### Setting the biaxial strain in the (0001) plane to reach a target volume per atom in WTeSe (P-3m1)

This section finds the biaxial strain in the (0001) plane that gives WTeSe (P-3m1) a volume per atom of 22.95 Å³, within 0.05 Å³. All runs used rev-vdW-DF2 as implemented in VASP 6.6.1. Only -1, 0, +1 and +2 % are available as settings for the runs.

The first run, at -1 %, gives 22.61 Å³. It is known that stretching a crystal usually gives it more volume. The result so far was too low, so the next setting was 0 %. This gave 22.96 Å³. The search stops here, since the result matches 22.95 Å³ within the tolerance. By interpolation, the value would be exactly 22.95 Å³ at about -0.03 %.